### Finding a crystal with a given maximum zone-centre phonon frequency without LO shift among crystals that contain titanium

Which of 10 crystals that contain titanium has a maximum zone-centre phonon frequency without LO shift of 255.43 cm⁻¹, within 20.00 cm⁻¹? We calculated the maximum zone-centre phonon frequency without LO shift with PET-MAD-S 1.6 in UPET 0.3.1, one candidate at a time.

The table lists the mean atomic mass of each candidate, which was already known.

\begin{tabular}{lrr}
\hline
candidate & structure & mean atomic mass (u) \\
\hline
SrTiO3 & I4/mcm & 36.70 \\
TiAgIrRu & P3m1 & 112.26 \\
Ti2Nb3N5 & C2/m & 44.45 \\
Hf2Ti6CN3 & C2/m & 58.18 \\
Ti2SiGe & C222 & 49.11 \\
TiSiN2 & P4/nmm & 25.99 \\
TiTaRu2 & Heusler & 107.74 \\
HfTiN2 & C2/m & 63.59 \\
TiTa5C6 & C2/m & 85.39 \\
TiSi2 & Fddd & 34.68 \\
\hline
\end{tabular}

Earlier results for crystals that contain titanium show that those with a higher mean atomic mass mostly have a lower maximum zone-centre phonon frequency without LO shift. We used this to guide the choice. For TiTa5C6, the first candidate, the maximum zone-centre phonon frequency without LO shift is 649.58 cm⁻¹. The result exceeds the target. TiAgIrRu, with its higher mean atomic mass of 112.26 u, gives 214.53 cm⁻¹. A straight line through the last two results puts the target at a mean atomic mass of about 109.73 u. Of the remaining candidates, TiTaRu2 comes nearest (107.74 u). It gives 241.78 cm⁻¹. This is the crystal that was sought.